The task is to find the biaxial strain in the (100) plane at which RbYCdN2 (P222) has a band gap of 0.387 eV, within 0.009 eV. Each trial is a PBEsol calculation in VASP. The calculations can be carried out only at the following settings: -2.4, -1.2, 0, +1.2 and +2.4 %.

The first run, at 0 %, gives 0.311 eV. Since the result is too low and its trend is not yet known, a second calculation is carried out at −2.4 %, giving 0.383 eV. We are within the tolerance, so the search is complete.